The target is a volume per atom of 21.42 Å³ for Al6AsP5 (P3m1), within 0.02 Å³. We calculate with CHGNet 0.3.0 in the chgnet package to locate the biaxial strain in the (0001) plane that gives it. Runs are available at -1, 0, +1 and +2 % and at no other setting.

The search begins at 0 %, which gives 21.27 Å³. With the value too low, the study turns to the side that the physics favours, because stretching a crystal usually gives it more volume. It runs +1 % and obtains 21.41 Å³. With this the search reaches 21.42 Å³ within the tolerance and stops.